**Finding the biaxial strain in the (110) plane that gives Ni3Si (Cu3Au type) a chosen strain normal to the plane**

For Ni3Si (Cu3Au type), we look for the biaxial strain in the (110) plane at which the strain normal to the plane equals -0.74 % within 0.10 %. Each run uses r2SCAN in GPAW. Our calculations admit no settings other than -2, -1, +1 and +2 %.

The search opens with a run at -2 %. It yields 1.68 %. The value so far is too high. Since a crystal that is stretched in a plane usually gets thinner across it, the next run moves to -1 %, which gives 0.78 %.

A straight line through the two latest runs meets the target near +0.7 %. The closest setting on offer is +1 %. It returns -0.69 %. With this value inside the tolerance, the search stops. It takes three runs in all.